We wish to identify which of 11 films that contain titanium comes within 0.10 eV of an ionisation energy of 4.23 eV. Each candidate is calculated separately in VASP with PBEsol.

The table below lists the mean nearest-neighbour distance of each candidate, as known from earlier calculations.

| candidate | crystal structure | film | mean nearest-neighbour distance (Å) |
|---|---|---|---|
| ZrTiPb2O6(010) | Amm2 | 4.0 Å | 1.983 |
| MgTiO3(0001) | R-3 | 9.2 Å | 1.888 |
| Li2TiO3(010) | C2/c | 12.8 Å | 1.932 |
| SrCaTi2O6(100) | I-42m | 8.1 Å | 1.982 |
| TiRhAs(110) | half-Heusler | 8.2 Å | 2.446 |
| TiO2(001) | C2/m | 6.3 Å | 1.855 |
| Ti3Ta2O10(001) | – | 7 Å, Ta at the surface | 1.900 |
| TiSiC2(11-20) | P3m1 | 9.7 Å | 1.880 |
| TiGe2O6(001) | C2 | 5.8 Å | 1.721 |
| Ti4SeO7(100) | – | 12 Å, Se at the surface | 1.882 |
| Ti2SnBrN3(110) | P4/mmm | 4.3 Å | 2.093 |

It helps to know a trend seen in earlier results for films that contain titanium: a larger mean nearest-neighbour distance usually comes with a lower ionisation energy. We rely on this trend when picking candidates. Our starting candidate is Li2TiO3(010), whose ionisation energy is found to be 6.43 eV. The result exceeds the target. Following the rule of thumb, we move to a larger mean nearest-neighbour distance and calculate TiRhAs(110), whose mean nearest-neighbour distance is 2.446 Å. The result is 4.22 eV. This crystal meets the target within the tolerance, which concludes the search.